A maximum zone-centre phonon frequency without LO shift of 680.61 cm⁻¹, within 20.00 cm⁻¹, is wanted from one of 12 crystals that contain lead. Calculations with SevenNet-l3i5 in SevenNet 0.13.0 test the candidates one after another. As a guide, here is the known mean atomic mass of every candidate.

| candidate | mean atomic mass (u) |
|---|---|
| BaPbF4 (R-3m) | 70.1 |
| BaSrSnPbO6 (I-4) | 64.7 |
| Si2Ge3Pb (I-4m2) | 80.2 |
| Na2SnPbO4 (P-6m2) | 54.5 |
| Pb8Te3Se3S2 (Pmm2) | 146.3 |
| SiGePb2O8 (Pmmm) | 53.6 |
| ZrPb4O6 (R-3c) | 92.4 |
| SrTi2PbO6 (I-42m) | 48.7 |
| LaAl2Pb2 (P-3m1) | 121.5 |
| TaTlPb2O6 (Fm-3m) | 89.6 |
| BaNb2Al2Pb3O12 (I4mm) | 59.5 |
| CaCuPbO4 (I4mm) | 53.5 |

A guide for crystals that contain lead: when the mean atomic mass is higher, the maximum zone-centre phonon frequency without LO shift is mostly lower. Earlier results show this. BaPbF4 is tried first. Its maximum zone-centre phonon frequency without LO shift is 286.59 cm⁻¹. The result falls short of the target, so a lower mean atomic mass is needed. SrTi2PbO6 has 48.7 u and gives 780.14 cm⁻¹. The last two results, joined by a straight line, point to a mean atomic mass of about 53.0 u. Nearest among the remaining crystals is CaCuPbO4, with 53.5 u. Its result is 630.07 cm⁻¹. After three runs, no crystal reached the target of 680.61 cm⁻¹. The results and the search rule point to a mean atomic mass between 48.7 u and 53.5 u. None of the untried candidates falls there. The closest was CaCuPbO4, with 630.07 cm⁻¹.